## Protocol: selecting one of the crystals that contain zirconium by its elastic constant C12

Aim: a crystal among 14 crystals that contain zirconium with an elastic constant C12 of 216 GPa, within 7 GPa. Method: LDA in SIESTA, one candidate at a time.

Before starting, I collect the known mean nearest-neighbour distance of each candidate from earlier calculations in a table.

| candidate | mean nearest-neighbour distance (Å) |
|---|---|
| Ba2ZrSnO6 (P4/mmm) | 2.228 |
| BaZrN2 (R-3m) | 2.388 |
| Zr2PC (P4/mmm) | 2.472 |
| ZrMoN2 (P-6m2) | 2.173 |
| ZrSeS (P3m1) | 2.579 |
| ZrC (zinc blende) | 2.173 |
| ZrCoAs (half-Heusler) | 2.486 |
| ZrMoCN (R3m) | 2.192 |
| ZrWS4 (P-6m2) | 2.468 |
| Zr2SeS3 (P3m1) | 2.558 |
| ZrPtGe (half-Heusler) | 2.642 |
| ZrAg (P4/nmm) | 2.853 |
| ZrHf3N4 (Pm-3m) | 2.240 |
| ZrMoN2 (P-3m1) | 2.199 |

Guide for the search: among crystals that contain zirconium, earlier results show that a larger mean nearest-neighbour distance mostly comes with a lower elastic constant C12.

1. Run 1: ZrMoCN, with an elastic constant C12 of 195 GPa.
2. With the result below the target, I go to a smaller mean nearest-neighbour distance and calculate ZrMoN2 (P-6m2) (2.173 Å). It gives 214 GPa.

This crystal is the one I was looking for, so the search ends here.